### Adjustment of shear strain between [001] and [110] to reach the required maximum zone-centre phonon frequency without LO shift of C (diamond)

At which shear strain between [001] and [110] does the maximum zone-centre phonon frequency without LO shift of C (diamond) come to 1350 cm⁻¹, within 2 cm⁻¹? PBEsol calculations in the unnamed plane-wave code were used to find out. Runs were restricted to 0, +1.12, +2.25 and +3.38 %.

The search started at 0 %, which gave 1306 cm⁻¹. The initial setting was at one end of the range, and the result was too low. All remaining candidates lay on one side of it. The next run used +1.12 % and gave 1321 cm⁻¹. By linear estimate from the two latest runs, the target lay near +3.3 %. The next run used +3.38 % and gave 1350 cm⁻¹. The tolerance was met, and the search ended here.